MACE-MPA-0 calculations in MACE 0.3.16, one candidate at a time, are used to find which of 11 crystals of space group P3m1 that contain oxygen reaches an elastic constant C12 of 131.90 GPa within 2.00 GPa.

From earlier calculations, the candidates have the following formation energies:

```
candidate  formation energy (eV/atom)
SrHfCO                          -1.51
Rb2KTa3O9                       -2.75
CaTiTeO2                        -2.33
Zn2CdO3                         -1.39
NdYO3                           -3.56
LuScO3                          -3.67
CaTiSO2                         -2.58
CaTiSeO2                        -2.52
LuScAl2O6                       -3.28
CaZnCd2O4                       -1.67
MgZn5O6                         -1.77
```

For crystals of space group P3m1 that contain oxygen, earlier results link a higher formation energy mostly to a lower elastic constant C12. This guides the selection.

The first candidate, MgZn5O6, gives 110.14 GPa.

To raise the result, the next candidate has a lower formation energy: CaTiSeO2 at -2.52 eV/atom, yielding 90.48 GPa.

Contrary to the rule of thumb, CaTiSeO2 moved the result away from the target. The formation energy alone does not decide, and the search goes on. Since the value lies below the target, we turn to LuScO3, whose formation energy is lower at -3.67 eV/atom. It gives 147.45 GPa.

A straight line through the last two results puts the target at a formation energy of about -3.36 eV/atom. Of the remaining candidates, LuScAl2O6 (-3.28 eV/atom) comes nearest and gives 106.85 GPa.

Linear estimation suggests a formation energy of about -3.52 eV/atom. Among those left, NdYO3 (-3.56 eV/atom) is closest, with a result of 133.00 GPa.

This crystal fulfils the requirement, and the search is complete after five runs.